## The maximum zone-centre phonon frequency without LO shift of crystals of space group P6_3/mmc that contain oxygen: locating a crystal with a wanted value

Here it is shown how one of 13 crystals of space group P6_3/mmc that contain oxygen can be found with a maximum zone-centre phonon frequency without LO shift within 20 cm⁻¹ of 406 cm⁻¹. Each calculation is made with SevenNet-l3i5 in SevenNet 0.13.0 and covers a single candidate. The mean nearest-neighbour distance of each candidate is known from earlier calculations and is listed in the following table.

\begin{tabular}{lr}
\hline
candidate & mean nearest-neighbour distance (Å) \\
\hline
AlAgO2 & 1.99 \\
NaLiO2 & 1.94 \\
KSmO2 & 2.40 \\
ScZn2InO5 & 2.02 \\
MnSbO3 & 2.05 \\
Ga2Cd4O7 & 2.12 \\
SrRuO3 & 2.15 \\
KBiO2 & 2.44 \\
LiBiO2 & 1.97 \\
YGaO3 & 2.01 \\
Ga2Cu4O7 & 1.95 \\
HgBiO2 & 2.40 \\
ScZn4InO7 & 2.01 \\
\hline
\end{tabular}

Earlier results for crystals of space group P6_3/mmc that contain oxygen show that those with a larger mean nearest-neighbour distance mostly have a lower maximum zone-centre phonon frequency without LO shift. This is used to guide the choice of the next candidate.

The search is started with Ga2Cu4O7. Its maximum zone-centre phonon frequency without LO shift comes out as 618 cm⁻¹. The result lies above the target. For this reason SrRuO3 is taken next, as its mean nearest-neighbour distance is larger (2.15 Å). A value of 652 cm⁻¹ is obtained. The rule of thumb does not hold for SrRuO3: its result has moved away from the target. Other factors besides mean nearest-neighbour distance must play a part, and the search is continued. A larger mean nearest-neighbour distance should bring the value down, so KSmO2 is chosen, with 2.40 Å. Its result is 503 cm⁻¹. This result is too high, so a crystal with a larger mean nearest-neighbour distance is chosen next: KBiO2, whose mean nearest-neighbour distance is 2.44 Å. It gives 410 cm⁻¹. The crystal that was sought has thus been found.